## Searching crystals that contain ruthenium for a crystal with the wanted elastic constant C12

Which of 11 crystals that contain ruthenium has an elastic constant C12 of 120.3 GPa, to within 4.0 GPa? I answer it with SevenNet-l3i5 in SevenNet, one candidate after another. Earlier calculations give the formation energy for each candidate, listed below.

```
candidate	formation energy (eV/atom)
CoAg2Ru (Heusler)	0.74
Ru2SiGe (Heusler)	-0.41
CoNi2Ru3Si3 (I-4m2)	-0.01
SrCaRu2O6 (P4/mmm)	-1.69
TiNbAl2Ru4 (R-3m)	-0.73
Ca2LaRuO6 (R-3)	-2.37
Al4CuRu (I422)	-0.41
RuSi (CsCl type)	-0.64
NiRuGe2 (P4/mmm)	-0.15
NiRu5 (P-3m1)	0.08
Ti2CuRu (P4/mmm)	-0.45
```

Earlier results for crystals that contain ruthenium show that those with a higher formation energy mostly have a higher elastic constant C12, and I use that to guide the choice.

For Ti2CuRu, the first candidate, the elastic constant C12 comes out at 142.3 GPa. Too high, so I move to a lower formation energy. RuSi has -0.64 eV/atom and comes out at 224.3 GPa. The value for RuSi moves away from the target, which shows that the formation energy is not the whole story. Since the result lies above the target, I pick Ca2LaRuO6, whose formation energy is lower at -2.37 eV/atom. It gives 100.1 GPa. The result falls short, so a crystal with a higher formation energy comes next. For SrCaRu2O6 (-1.69 eV/atom) I get 122.0 GPa. It falls within the tolerance, so this crystal is the one, found after four runs.